Among 9 films with (100) faces, we look for one with a work function of 4.39 eV, to within 0.03 eV. Candidates are calculated one after another with PBEsol in GPAW 26.7.0. From earlier calculations, the mean nearest-neighbour distance of every candidate is known. The values are:

\begin{tabular}{lrrr}
\hline
candidate & crystal structure & film & mean nearest-neighbour distance (Å) \\
\hline
HfCo2Si2(100) & I4/mmm & 7.4 Å & 2.322 \\
MgPb(100) & Pmma & 13.3 Å & 3.171 \\
Mn2AlB2(100) & Cmmm & 7.2 Å & 2.002 \\
NbAs2(100) & C2/m & 4.1 Å & 2.560 \\
BaPtSi3(100) & I4mm & 8.8 Å & 2.601 \\
GaPt2Sb(100) & Pmn2\_1 & 3.8 Å & 2.548 \\
VMoGe4(100) & P2\_1/m & 6.3 Å & 2.536 \\
Hf4CuAg(100) & C2/m & 22.7 Å & 2.845 \\
NiPtGe2(100) & Pmn2\_1 & 5.4 Å & 2.372 \\
\hline
\end{tabular}

Among films with (100) faces, a larger mean nearest-neighbour distance has mostly gone with a smaller work function in earlier results. The search uses this as a guide.

VMoGe4(100) is calculated first and gives 4.70 eV. Too high, so a larger mean nearest-neighbour distance is chosen: Hf4CuAg(100), at 2.845 Å. Result: 3.96 eV. Linear estimate: mean nearest-neighbour distance about 2.665 Å. Nearest remaining candidate: BaPtSi3(100), 2.601 Å. Result: 3.76 eV. Against expectation, BaPtSi3(100) moved the result away from the target. The mean nearest-neighbour distance alone does not determine the outcome. The search goes on. Since the value is below the target, we move to a smaller mean nearest-neighbour distance and take GaPt2Sb(100), whose mean nearest-neighbour distance is 2.548 Å. The result is 4.40 eV. This crystal meets the target 4.39 eV within the tolerance, so it is the one sought. The search ends after four runs.